At what pressure does the lattice parameter c of Al6C3N2 (R-3m) reach 39.7032 Å, within 0.0400 Å? We answer this with SCAN+rVV10 calculations in VASP. Runs are limited to 0, 3, 6 and 12 GPa, and no intermediate settings are available.

Starting at 0 GPa, we obtain 40.1195 Å. Physically, pressure usually shortens the lattice parameters. As the value so far is too high, the next run was made with 3 GPa, which yields 39.9056 Å. A linear estimate from the last two results places the target near 5.8 GPa. We therefore run at 6 GPa, the closest available setting, and obtain 39.7044 Å. This agrees with the target of 39.7032 Å within the tolerance, and the search ends after three runs.